# Screening films with (010) faces that contain gold by surface energy

The task is to find which of 8 films with (010) faces that contain gold comes to a surface energy of 1.024 J/m², allowing 0.030 J/m². The candidates are calculated with EAM in LAMMPS, one at a time.

The following table shows the mean nearest-neighbour distance of the candidates, which is known from earlier calculations.

```
candidate,crystal structure,film,mean nearest-neighbour distance (Å)
AgAu3Pd2(010),C2/m,12.8 Å,2.746
AgAu2Pt3(010),Amm2,6.9 Å,2.650
AgAuPt2(010),C2/m,7.0 Å,2.657
Ni2AgAu(010),C2/m,8.3 Å,2.565
AgAu(010),Pmmn,8.1 Å,2.786
CuAu(010),C2/m,5.5 Å,2.583
AgAu2(010),Immm,10.2 Å,2.797
AgAu3(010),C2/m,5.7 Å,2.718
```

For films with (010) faces that contain gold, previous calculations suggest that a larger mean nearest-neighbour distance usually goes together with a smaller value of the surface energy. The search made use of this trend.

The first candidate is Ni2AgAu(010), and its surface energy comes out as 1.314 J/m². The value is too high. The next choice is therefore AgAuPt2(010), which has a larger mean nearest-neighbour distance of 2.657 Å, and its result is 1.735 J/m². The result for AgAuPt2(010) moved away from the target, against the rule of thumb, so the mean nearest-neighbour distance is not all that counts. The search goes on from here. Since the result is above the target, a crystal with a larger mean nearest-neighbour distance is chosen next. This is AgAu2(010), whose mean nearest-neighbour distance is 2.797 Å, and it gives 1.032 J/m². The result is within the tolerance, which means this crystal is the answer, found after three runs.